### A search among crystals with the Heusler structure for a chosen density

Which of 8 crystals with the Heusler structure has a density of 8.1 g/cm³, within 0.2 g/cm³? The density is calculated for one candidate at a time, with LDA in GPAW 26.7.0.

We already have the mean atomic mass for all candidates:

\begin{tabular}{lr}
\hline
candidate & mean atomic mass (u) \\
\hline
VGaNi2 & 60 \\
Ti2MnCr & 51 \\
ScInPd2 & 93 \\
LuPd2Pb & 149 \\
Li2AgPd & 57 \\
HfZnCu2 & 93 \\
YInCu2 & 83 \\
MnCrGa2 & 62 \\
\hline
\end{tabular}

The choice is guided by earlier results. In crystals with the Heusler structure, a higher mean atomic mass mostly comes with a higher density. The first candidate is Li2AgPd. Its density comes out at 7.2 g/cm³. Too low. We move to a higher mean atomic mass and pick MnCrGa2 (62 u). The result is 8.2 g/cm³. The result matches 8.1 g/cm³ within the tolerance. The search among the crystals stops here.